This section determines, by GFN1-xTB calculations in tblite, the biaxial strain in the (001) plane for which the volume per atom of Si16Ge2SnPb (Pm) is 23.4 Å³, within 0.1 Å³. Runs are restricted to the settings 0, +1.5, +3 and +4.5 %.

The initial run is made at +4.5 % and gives 25.1 Å³.

At this stage the result was too high. It is known that stretching a crystal usually gives it more volume. Accordingly, the search moved to +3 %, where the calculated value was 24.5 Å³.

A linear estimate from the last two runs places the target near +0.3 %. The closest available setting is 0 %, which gives 23.4 Å³.

As this is within the tolerance of the target value, no further runs were made. The search required three runs.